One of 13 crystals of three elements is wanted with a maximum zone-centre phonon frequency without LO shift of 692.6 cm⁻¹, within 20.0 cm⁻¹. Candidates are calculated one at a time with PBEsol, using Quantum ESPRESSO. What earlier calculations tell us about the volume per atom of the candidates is summarised in this table.

```
candidate,volume per atom (Å³)
AlBP2 (P-4m2),15.692
CdGeO3 (R-3c),10.387
Ta3VC4 (Cmmm),10.462
BaHF (half-Heusler),19.758
PbZrO3 (Amm2),14.462
Ga3P2N (I-4m2),16.852
ZrCoP (half-Heusler),14.941
ZnAl2O4 (spinel),9.484
MgZnS2 (P-4m2),20.774
ZrSi3C4 (Amm2),11.736
Rb2SnBr6 (Fm-3m),33.332
In2AsP (I-42d),26.711
HfSnO4 (P-4m2),11.202
```

In earlier calculations on crystals of three elements, a larger volume per atom has mostly been accompanied by a lower maximum zone-centre phonon frequency without LO shift, which gives the search a sensible direction.

For Ga3P2N, the first crystal tried, the result is 480.5 cm⁻¹. The value lies below the target. A smaller volume per atom is needed, and ZnAl2O4, with 9.484 Å³, gives 754.4 cm⁻¹. A linear estimate places the target at a volume per atom of around 11.146 Å³, so the next candidate is HfSnO4, whose volume per atom is 11.202 Å³. It gives 681.4 cm⁻¹. This result is close enough to the target of 692.6 cm⁻¹, which makes this crystal the one sought.